### The effective hole mass of crystals that contain silver: finding a suitable crystal

The problem is to find which of 15 crystals that contain silver has an effective hole mass of 1.45 mₑ, within 0.08 mₑ. The effective hole mass is calculated with PBE in VASP, for one candidate at a time. The table below lists the minimum direct gap of the candidates, as obtained in earlier calculations.

| candidate | structure | minimum direct gap (eV) |
|---|---|---|
| NaAgSe | I4/mmm | 2.0 |
| ZnAg2GeS4 | I-42m | 0.5 |
| CsAg3O2 | P-3m1 | 1.5 |
| Ag2CO3 | P-1 | 1.3 |
| InAgPCl | P3m1 | 0.8 |
| NaSc2AgO4 | C2/m | 2.8 |
| NaAgBr2 | P3m1 | 1.7 |
| Cs2AgAsCl6 | Fm-3m | 2.3 |
| Na2CuAgO4 | Amm2 | 0.7 |
| TiAg2WS6 | R3 | 0.7 |
| AgSbO2 | Pmc2_1 | 1.1 |
| RbAgS | I4/mmm | 1.9 |
| NaAgTe | P4/nmm | 0.4 |
| LiAgSO4 | P6_3 | 2.8 |
| K2TaAgS4 | Fddd | 2.5 |

Among crystals that contain silver, a larger minimum direct gap has mostly gone together with a larger effective hole mass in earlier results. We use this tendency to choose among the candidates.

For NaSc2AgO4, the first candidate, the effective hole mass is found to be 1.77 mₑ. As the result is too high, we proceed to K2TaAgS4, whose minimum direct gap of 2.5 eV is smaller. The calculation gives 1.48 mₑ. The calculation for K2TaAgS4 gives 1.48 mₑ, within the tolerance of the target, and the search is complete after two runs.